# Pressure needed for the target band gap of BaSrTiSnO6 (Pmmm)

Goal: the pressure at which the band gap of BaSrTiSnO6 (Pmmm) reaches 2.568 eV, within 0.020 eV. Calculations with PBE in GPAW answer this. Runs are possible only at 0, 2.5, 5 and 7.5 GPa.

Run 1 at 5 GPa gives 2.713 eV.

The value is too high, but a single run cannot tell which way to move. At 7.5 GPa we get 2.851 eV.

By a straight line through the last two points, the target lies near 2.4 GPa. At 2.5 GPa, the closest available, the result is 2.568 eV.

The result meets the target of 2.568 eV within tolerance, and the search is complete.